Picking out one of the crystals of two elements by its maximum zone-centre phonon frequency without LO shift

We're looking among 8 crystals of two elements for one with a maximum zone-centre phonon frequency without LO shift of 365 cm⁻¹, give or take 8 cm⁻¹. Each candidate is calculated with vdW-DF-C09 in SIESTA, one after the other. Earlier calculations give us the volume per atom for each candidate. They are collected here:

```
candidate    structure  volume per atom (Å³)
TaP            WC type                 15.63
Bi2Te3            R-3m                 34.47
GaBi       zinc blende                 32.60
TiSe         NiAs type                 17.09
NbP            WC type                 15.77
InN           wurtzite                 15.99
CdCl2             R-3m                 23.93
Mg3Bi2           P-3m1                 28.18
```

The choice is guided by earlier results for crystals of two elements, in which a larger volume per atom mostly came with a lower maximum zone-centre phonon frequency without LO shift.

The first candidate is GaBi, which gives 180 cm⁻¹. The result is below the target, so we pick a crystal with a smaller volume per atom, namely TiSe at 17.09 Å³, and get 270 cm⁻¹. We're under the target, so the next candidate should have a smaller volume per atom. TaP has 15.63 Å³, and it comes out at 368 cm⁻¹. Since the result is within the tolerance of the target value, this is the crystal we wanted.